### A target mean nearest-neighbour distance among crystals of two elements

We have 12 crystals of two elements and want the one whose mean nearest-neighbour distance is 1.9679 Å, within 0.0300 Å. Each candidate gets its own OFR2 calculation in VASP 6.6.1, one after another.

For every candidate the mean atomic mass is already known, and here it is:

| candidate | structure | mean atomic mass (u) |
|---|---|---|
| Zn3Sn | Cu3Au type | 78.71 |
| HfO2 | Pca2_1 | 70.16 |
| VS2 | rutile | 38.35 |
| WAs2 | C2/m | 111.23 |
| Li2O | antifluorite | 9.96 |
| CuPt | P4/mmm | 129.31 |
| MoB | Cmcm | 53.38 |
| WAs2 | Cmc2_1 | 111.23 |
| HfTe | NiAs type | 153.05 |
| NbGe2 | I4/mmm | 79.39 |
| FeSn | P6/mmm | 87.28 |
| AlP | NiAs type | 28.98 |

Among earlier results for crystals of two elements, those with a higher mean atomic mass mostly have a larger mean nearest-neighbour distance, so that is what guides the choice here.

Beginning with FeSn, we get a mean nearest-neighbour distance of 2.6370 Å. The result is too high, so a crystal with a lower mean atomic mass comes next: Li2O, with a mean atomic mass of 9.96 u. It gives 1.9761 Å. So this is the crystal we were looking for.